We searched for the biaxial strain in its plane that gave MoSeS (single layer) a minimum direct gap of 1.374 eV, within 0.030 eV. The calculations used LDA in GPAW 26.7.0. The crystal structures had been relaxed with r2SCAN before these calculations. The answer had to come from runs at 0, +1.5, +3 and +6 %. Those were the only settings allowed.

The first run was at 0 %. It gave 1.508 eV.

The first run sat at the edge of the available settings, and its value came out too high. That left one side to search. +1.5 % came next and gave 1.368 eV.

The target was 1.374 eV, and this result fell within the tolerance. The search ended.